Reaching a target lattice parameter a in SiGe (zinc blende) by varying the share of Si replaced by In

The task is to find the share of Si replaced by In that brings the lattice parameter a of SiGe (zinc blende) to 5.61 Å, within 0.01 Å. Each run is a PBEsol calculation in the unnamed plane-wave code. Only the settings 0, 3.7, 6.25 and 12.5 % are open to us.

The search starts at 3.7 %, which gives 5.56 Å. This value is too low. One run does not show which way to go. So a second run is made at 0 %, and it gives 5.54 Å. A straight line through the last two runs reaches the target at about 13.0 %. The nearest available setting is 12.5 %. It gives 5.61 Å. The result is close enough to 5.61 Å. The search is complete after three runs.